Target maximum zone-centre phonon frequency without LO shift: candidates among elemental crystals

Which of 8 elemental crystals has a maximum zone-centre phonon frequency without LO shift of 514.9 cm⁻¹, within 7.0 cm⁻¹? We calculate the maximum zone-centre phonon frequency without LO shift one candidate at a time with AM05 in SIESTA. Known values of the mean nearest-neighbour distance, from earlier calculations, are as follows:

```
candidate  structure  mean nearest-neighbour distance (Å)
Cu          P6_3/mmc                               2.5069
Ge          P6_3/mmc                               2.4775
Lu               hcp                               3.3410
Tl               hcp                               3.4069
Rh          P6_3/mmc                               2.6739
Si           diamond                               2.3604
Te            P3_221                               2.9412
Y                hcp                               3.5011
```

In earlier results for elemental crystals, the mean nearest-neighbour distance and the maximum zone-centre phonon frequency without LO shift mostly moved in opposite directions, with a larger mean nearest-neighbour distance matching a lower maximum zone-centre phonon frequency without LO shift. This informs which candidate comes next.

The calculation for Y, the first candidate, yields a maximum zone-centre phonon frequency without LO shift of 152.9 cm⁻¹. Too low. The next choice is Ge, whose mean nearest-neighbour distance of 2.4775 Å is smaller, and its result is 300.6 cm⁻¹. The value is short of the target, so we pick Si, whose mean nearest-neighbour distance is smaller at 2.3604 Å. The calculation gives 519.3 cm⁻¹. This is within the tolerance, so this crystal is the one sought.